This section asks one question. What share of In replaced by Y gives In2O3 (Pbcn) a lattice parameter b of 5.55 Å, within 0.01 Å? Runs with PBEsol in the unnamed plane-wave code settle it. We can compute results at 0, 25, 62.5, 75 and 100 %, and at no other setting.

We start at 100 %. The result is 5.73 Å.
The search started from an extreme setting. That run gave a value that was too high. All remaining settings therefore lie on one side. The next choice was 75 %, which gave 5.66 Å.
By a linear estimate from the last two runs, the target lies near 36 %. The closest setting is 25 %. Its result is 5.56 Å.
The result lies within the tolerance. No further runs are needed.